## Search over strain along [11-20] under uniaxial stress for a target volume per atom in MoP (WC type)

At which strain along [11-20] under uniaxial stress does the volume per atom of MoP (WC type) come to 13.981 Å³, within 0.010 Å³? Calculations with LDA in VASP 6.6.1 are used to answer this. Runs are possible at -3, -2, -1 and 0 % only, so the answer has to be one of these settings.

Starting at -3 %, the calculation gives 13.764 Å³.
It is known that stretching a crystal usually gives it more volume. With the current value too low, this points to -1 %, and the result there is 13.907 Å³.
According to a straight line through the two latest runs, the target should be met near 0.0 %. The nearest setting, 0 %, gives 13.977 Å³.
With this value inside the tolerance, the search stops after three runs.

The table that follows gives every run in the sequence in which it was carried out.

| strain (%) | volume per atom (Å³) |
|---|---|
| -3 | 13.764 |
| -1 | 13.907 |
| 0 | 13.977 |